At which biaxial strain in the (0001) plane does the in-plane stress of SiO2 (P3_221) come to 0.439 GPa, within 0.090 GPa? This question is addressed by PBE calculations performed with SIESTA 5.4.2. No settings other than -1, -0.5, +0.5 and +1 % were included in the calculations.

Starting at −1 %, we obtain −0.880 GPa. The result to date is too low. It is established that more stretching needs more tensile stress, so the search continues with −0.5 %, for which a value of −0.470 GPa is obtained.

A linear estimate from the two latest runs gives approximately +0.61 %. Running at the nearest available setting, +0.5 %, yields 0.447 GPa. The target is reproduced within the tolerance, and the search terminates at this point.